## The biaxial strain in the (001) plane needed for a set mean nearest-neighbour distance of Y3BePS4 (P-43m)

Goal: the biaxial strain in the (001) plane at which Y3BePS4 (P-43m) has a mean nearest-neighbour distance of 2.384 Å, within 0.002 Å. Calculations with PW91 in Quantum ESPRESSO 7.5. The settings are limited to -4.5, -3, -1.5 and 0 %.

Beginning at -1.5 %: 2.370 Å.

Because stretching a crystal usually moves its atoms apart and the current value is too low, 0 % is tried next. It gives 2.383 Å. That meets the target of 2.384 Å within tolerance after two runs. Search complete.